The study searches 11 crystals of space group P2/m for one with a transverse speed of sound of 2.180 km/s, within 0.100 km/s. We compute the transverse speed of sound for one candidate after another, using SevenNet-0 in SevenNet 0.13.0. Previous calculations supply the volume per atom for each candidate, listed here.

\begin{tabular}{lr}
\hline
candidate & volume per atom (Å³) \\
\hline
Mg3ZnO4 & 9.78 \\
CoNi2Pt & 12.26 \\
HfTiO & 13.66 \\
Ni3Ag3Au2Sn4 & 18.01 \\
Hf2SiGeO8 & 10.74 \\
FeNi2Pt & 12.43 \\
MgCdB4C4 & 10.34 \\
FeCo3 & 10.58 \\
Pb6SeS5 & 27.61 \\
Mg2ZnCd3S6 & 19.84 \\
Si2GeSnO8 & 9.62 \\
\hline
\end{tabular}

Among crystals of space group P2/m, a larger volume per atom mostly goes with a lower transverse speed of sound, according to earlier results. The search uses this to pick the next candidate.

The search starts with CoNi2Pt and yields 2.331 km/s. The result exceeds the target. We therefore pick FeNi2Pt, whose volume per atom is larger at 12.43 Å³, and obtain 2.143 km/s. With this result the search finds its crystal and stops after two runs.